At what biaxial strain in the (0001) plane does the volume per atom of NiAuSn2 (P-6m2) come to 20.147 Å³, within 0.030 Å³? To find out, we ran PBE calculations in VASP at several settings. Only the settings -3.6, -2.4, -1.2 and 0 % are available for runs, so the search is limited to these.

The first run, at 0 %, gives 20.386 Å³.

Our current value is too high. Physics points the way here: stretching a crystal usually gives it more volume. Following that, we moved to -1.2 % and obtained 20.139 Å³.

This lies within the tolerance of the target, so the search ends here, after two runs.

By interpolation between the runs, exactly 20.147 Å³ corresponds to about -1.16 %.